# Matching a target band gap within crystals that contain aluminium

We are looking for a crystal among 10 crystals that contain aluminium with a band gap of 1.6 eV, give or take 0.1 eV. Each candidate is calculated in turn with r2SCAN+rVV10 in VASP. The structures used here come from an earlier relaxation with HSE06.

We already have the mean atomic mass for each candidate, so we list it here:

<table>
<tr><th>candidate</th><th>mean atomic mass (u)</th></tr>
<tr><td>La3LuAl4O12 (Im-3m)</td><td>45</td></tr>
<tr><td>LaAlAu2O4 (C2/m)</td><td>78</td></tr>
<tr><td>AlCuS2 (R-3m)</td><td>39</td></tr>
<tr><td>AlGa2Cu3S6 (C2/m)</td><td>46</td></tr>
<tr><td>Al2HgTe4 (P-42m)</td><td>109</td></tr>
<tr><td>LaLuAl2O6 (P4/mmm)</td><td>46</td></tr>
<tr><td>Al2AsP (Pmn2_1)</td><td>40</td></tr>
<tr><td>LaAlO3 (cubic perovskite)</td><td>43</td></tr>
<tr><td>Sc3Al4GaN8 (Cm)</td><td>27</td></tr>
<tr><td>AlGaO3 (R3c)</td><td>29</td></tr>
</table>

In earlier results for crystals that contain aluminium, the crystals with a smaller band gap were mostly the ones with a higher mean atomic mass, so we use the mean atomic mass to guide the search.

1. We start with Sc3Al4GaN8, which gives 3.6 eV.
2. To bring the value down, we choose a crystal with a higher mean atomic mass, namely LaAlAu2O4 (78 u). The result is 1.6 eV.

This one is close enough to 1.6 eV: LaAlAu2O4 gives 1.6 eV. That makes two runs altogether.